To find out at which strain along [110] under uniaxial stress the mean nearest-neighbour distance of Ba2TiSnO6 (Fm-3m) equals 2.1389 Å within 0.0010 Å, a series of PBEsol runs was made in VASP 6.6.1. Runs exist for -3, -2, -1 and 0 % and for no other settings.

The first run, at 0 %, gives 2.1657 Å.

So far the result is too high. We know that stretching a crystal usually moves its atoms apart, so the search moves to −2 %. That run gives 2.1472 Å.

A linear estimate from the last two runs points to about −2.9 %. We use −3 %, the closest setting available, and get 2.1382 Å.

That counts as a match for the target, and the search ends here after three runs.